We search 13 crystals that contain tin for a volume per atom of 26.2 Å³, allowing 0.6 Å³ either way. One candidate at a time, the volume per atom is calculated with PET-MAD-S 1.6 in UPET.

For every candidate, the mean atomic mass is known in advance and listed below.

| candidate | mean atomic mass (u) |
|---|---|
| ZnCu2SnSe2S2 (C2) | 66.7 |
| SiSnC (P3m1) | 52.9 |
| AuPdSn2 (P-3m1) | 135.2 |
| Ge2SnN4 (Imma) | 45.7 |
| LiIr2Sn (Heusler) | 127.5 |
| Cu6GeSn (Pmm2) | 71.6 |
| Ge2SnTe3 (I4/mmm) | 107.8 |
| SnPbSe2 (P4/mmm) | 121.0 |
| AuSn3 (P4/mmm) | 138.3 |
| CdSn3Te4 (P4/mmm) | 122.4 |
| CdSnP2 (P3m1) | 73.3 |
| Si5GeSn2 (Cm) | 56.3 |
| Si5GeSnC5 (Pm) | 32.7 |

Earlier results show that, for crystals that contain tin, the volume per atom is mostly larger where the mean atomic mass is higher. This is the rule we use to pick candidates.

The first candidate is CdSn3Te4, and its volume per atom comes out at 31.4 Å³. The result is above the target. We therefore move to a lower mean atomic mass and try CdSnP2 (73.3 u), which gives 25.8 Å³. This is the crystal that meets the target, found after two runs.